The linear thermal expansion coefficient at 300 K of crystals of space group P-3m1 that contain cadmium: a targeted screening

The task is to find, among 8 crystals of space group P-3m1 that contain cadmium, a crystal with a linear thermal expansion coefficient at 300 K of 19.81 ×10⁻⁶/K to within 0.30 ×10⁻⁶/K. Each candidate is calculated in turn with PBEsol in VASP. Values of the formation energy from earlier calculations are available for all candidates and appear in the table that follows.

| candidate | formation energy (eV/atom) |
|---|---|
| CaCd2As2 | -0.5831 |
| Cd3TeSe2 | -0.3860 |
| SrCd2P2 | -0.6082 |
| Cd2SnS3 | -0.5114 |
| SrCd2As2 | -0.6192 |
| CaCd2P2 | -0.5850 |
| BaCd2P2 | -0.6158 |
| CdPb2Se3 | -0.5095 |

The choice of candidates was guided by earlier results for crystals of space group P-3m1 that contain cadmium, in which a higher formation energy mostly came with a larger linear thermal expansion coefficient at 300 K.

For the first candidate, SrCd2As2, the calculation gives 14.53 ×10⁻⁶/K.

Since the result lies below the target, we turn to a crystal with a higher formation energy, namely CdPb2Se3 (-0.5095 eV/atom), which yields 18.47 ×10⁻⁶/K.

The result is below the target, so Cd3TeSe2, with a higher formation energy of -0.3860 eV/atom, is calculated next and gives 21.74 ×10⁻⁶/K.

After three runs, no untried candidate remains with a formation energy between -0.5095 eV/atom and -0.3860 eV/atom, which is the interval where the results and the guiding rule place the wanted crystal. Of the crystals computed, CdPb2Se3 came closest, with 18.47 ×10⁻⁶/K.